The target for HgI2 (P4_2/nmc) is an electron affinity of 4.78 eV, within 0.03 eV. The setting to find is the number of layers, and PBE+D3(BJ) calculations in CP2K are used for it. The choice is limited to 1, 2, 3 and 5 layers. Settings in between can't be run.

The search begins at 2 layers, with a result of 4.58 eV. That is too low. One run alone does not tell which way to go, so the next is at 1 layer. It gives 4.28 eV.

That moved the wrong way. We switch to the other side and try 5 layers, which gives 4.79 eV. That matches 4.78 eV within the tolerance, so no more runs are needed.